The question addressed is which pressure brings the band gap of BP (wurtzite) to 0.631 eV, within 0.020 eV. Answers are obtained from PBEsol calculations carried out in Quantum ESPRESSO 7.5. Calculations are available only at the following settings: 0, 4, 8 and 16 GPa.

A first calculation is made at 16 GPa and returns 0.433 eV. The initial calculation was made at an extreme setting and produced a value below the target. This leaves only settings on one side, and the search proceeds to 4 GPa, for which the result is 0.719 eV. A straight line through the last two results reaches the target at about 7.7 GPa. The nearest available setting, 8 GPa, gives 0.618 eV. With this result inside the tolerance, the search is complete after three runs.